The share of S replaced by Te at which the lattice parameter b of WSeS (Pm) reaches 3.3759 Å, within 0.0090 Å, is sought here by calculations with r2SCAN+rVV10 in VASP. The settings considered here are restricted to 0, 25, 50, 75 and 100 %.

A first calculation at 25 % gives 3.2841 Å. This value is too low, and a single run does not show in which direction to proceed, so a second run is made at 75 %. It gives 3.3747 Å. The result is therefore sufficiently close to the target of 3.3759 Å, and no further runs were needed.